Calculations with G0W0@PBE in VASP are used to find a biaxial strain in the (0001) plane for Li3P (P6_3/mmc). At that setting, the band gap should equal 1.455 eV within 0.010 eV. The crystal structures had been relaxed beforehand with PBEsol. Only the settings -2, -1, 0, +1 and +2 % can be computed. Values between them are not available.

We begin at -2 %. The result is 1.348 eV. The value from the first run is too low. That run used the outermost setting, so nothing lies further in that direction. We therefore turn to -1 %, and obtain 1.407 eV. Drawing a straight line through the last two points, we expect the target near -0.2 %. The run at 0 %, the nearest setting, gives 1.459 eV. The result is close enough to 1.455 eV. The search is complete after three runs.